## Choice of biaxial strain in the (0001) plane for a target minimum direct gap of Sc2AlInN4 (R-3m)

The aim is to find the biaxial strain in the (0001) plane at which the minimum direct gap of Sc2AlInN4 (R-3m) reaches 1.980 eV, within 0.020 eV. Calculations with PBEsol in Quantum ESPRESSO are used. The available settings are limited to -1.2, 0, +1.2 and +2.4 %.

A first run at 0 % gives 2.038 eV. This lies above the target. To find the direction, a second run is made at +1.2 %, which gives 2.133 eV.

The last two runs, joined by a straight line, point to about -0.7 %. The nearest setting, -1.2 %, gives 1.929 eV. No available setting reaches the target of 1.980 eV within tolerance. The results for the neighbouring settings -1.2 % and 0 % bracket it, but neither is close enough. The closest is -1.2 %, with 1.929 eV, and a straight line between the two results reaches the target at about -0.6 %.